This part of the data set looks for a crystal among 12 crystals that contain tin whose minimum direct gap is 0.296 eV, to within 0.060 eV. Candidates are calculated one after the other with BLYP in SIESTA. Structural relaxation was done in a separate, earlier step with PBE, and the values here were computed on the resulting structures. The table below gives the mean atomic mass of each candidate, which was already known before the search began.

```
candidate           mean atomic mass (u)
NaScSn2O6 (I-42m)                     40
SrAl2SnO6 (R3)                        36
Zr3Sn3N8 (R3)                         53
Al2SnPbO6 (R3)                        48
HfSn3F10 (Pmmm)                       52
Sn2Pb3Se3S2 (R-3m)                   116
BaAl2SnO6 (R3)                        41
SiSnC2 (P3m1)                         43
SnC (P6_3mc)                          65
MgSn5O6 (P3m1)                        59
ScSnSe2I (I-4m2)                      90
Al2GeSnO6 (R3)                        34
```

Earlier results for crystals that contain tin show that those with a higher mean atomic mass mostly have a smaller minimum direct gap, and this guided the choice of candidates.

1. For SnC, the first crystal tried, the result is 0.852 eV.
2. That result is too high, so the next candidate is a crystal with a higher mean atomic mass: ScSnSe2I, whose mean atomic mass is 90 u. It gives 0.800 eV.
3. The result is too high. A crystal with a higher mean atomic mass is chosen next, namely Sn2Pb3Se3S2, with 116 u, and the calculation gives 0.278 eV.

This crystal is the one that was looked for, and the search stopped here.